The question is this. At which pressure does the lattice parameter c of LaGa2Ni (Cmmm) reach 4.065 Å, within 0.009 Å? We answer it with calculations using r2SCAN in VASP 6.6.1. The available settings are limited to 0, 3, 6, 9 and 12 GPa. Other settings cannot be computed.

The first run, at 9 GPa, gives 4.102 Å.

Here the result is too high. Since pressure usually shortens the lattice parameters, we can tell where to look rather than guess. The next run uses 12 GPa, and it yields 4.064 Å. This meets the target of 4.065 Å within the tolerance. The search took two runs.